The task is to locate the strain along [001] under uniaxial stress for which the minimum direct gap of LaGaO3 (Imma) equals 3.18 eV, with a tolerance of 0.01 eV. All runs use PBE+D3 in CP2K 2026.2. Calculations are available only at -1.5, -0.75, 0, +0.75 and +1.5 %, so the question can be answered only for these settings.

The search begins at 0 %, where the result is 3.30 eV. The value is too high. Since one run alone does not indicate the direction, a second calculation follows at +1.5 %, yielding 3.18 eV. With 3.18 eV at +1.5 %, the target of 3.18 eV is met, and two runs were needed.